Calculations in UPET 0.3.1 with PET-OMat-S are used here. They should find the share of Li replaced by Na at which Li2Se (antifluorite) reaches a lattice parameter a of 6.0720 Å, within 0.0300 Å. For this search, the available settings are 0, 12.5, 50, 87.5 and 100 %. Values in between cannot be calculated.

The search begins at 50 %, with a result of 6.4903 Å. Too high, then. With one run, the direction is not yet clear. We try 100 % next and get 6.8552 Å. The result moved away from the target. Next is 12.5 %, on the other side. It gives 6.1324 Å. A straight line through the last two runs reaches the target near 5 %. The closest available setting is 0 %. It gives 5.9995 Å. No setting meets the tolerance. The target of 6.0720 Å lies between the results for 0 % and 12.5 %, which are neighbours. Neither is close enough. The closest is 12.5 %, with 6.1324 Å. A straight line between the two results reaches the target at about 7 %.